Our aim was to find a candidate among 9 crystals of space group Pm-3m with a Young's modulus within 3.0 GPa of 90.4 GPa. The calculations were done one crystal at a time in UPET with PET-MAD-S 1.6+D3(BJ).

Earlier calculations give us the volume per atom of each candidate, listed in the following table.

```
candidate  volume per atom (Å³)
BaSr3F8                  16.916
Ba3SrF8                  18.681
Ba3CaBr8                 35.519
Rb8Se3S                  41.055
Ba3CaH8                  18.363
Na8SeS3                  22.988
Ca4SeS3                  23.505
Rb8SeS3                  38.964
Ca4Se3S                  24.970
```

Our choice was guided by earlier results for crystals of space group Pm-3m, where those with a larger volume per atom mostly have a lower Young's modulus. The first candidate is Ba3CaBr8, and its Young's modulus comes out as 25.0 GPa. The value is below the target, so we picked BaSr3F8, which has a smaller volume per atom (16.916 Å³). Its result is 89.7 GPa. That is close enough, so this is the one.